The task: find the strain along [001] under uniaxial stress at which Y2TaNbO8 (C2) has a uniaxial stress of 3.186 GPa, within 0.300 GPa. We use MACE-MPA-0 in MACE for each run. The calculations can be done at -1.5, -0.75, +0.75 and +1.5 %. No other settings are available.

The first run, at -0.75 %, gives -1.710 GPa. The last value was too low. Since more stretching needs more tensile stress, the right move is toward +0.75 %. The result there is 1.637 GPa. From the last two runs, a linear estimate puts the target at about +1.44 %. We take +1.5 %, the closest available. It gives 3.181 GPa. This is close enough to the target of 3.186 GPa, and we stop after three runs.